### Finding the number of layers that gives BN (Fmm2) a desired minimum direct gap

At which number of layers does the minimum direct gap of BN (Fmm2) come to 3.84 eV, within 0.01 eV? We settle this by calculations with non-SCC DFTB+LJ in DFTB+. All structures were first relaxed with rev-vdW-DF2 and then used as they were. Calculations are available only at the following settings: 1, 2, 3 and 4 layers.

We begin at 4 layers and obtain 3.78 eV. The opening run was placed at the edge of the range of settings. Its result fell short of the target, which leaves only the settings on one side to explore. Moving to 3 layers gives 3.80 eV. Continuing in the same direction to 2 layers gives 3.84 eV, as the previous step had not gone far enough. With that, the target is met within the tolerance, and the search ends.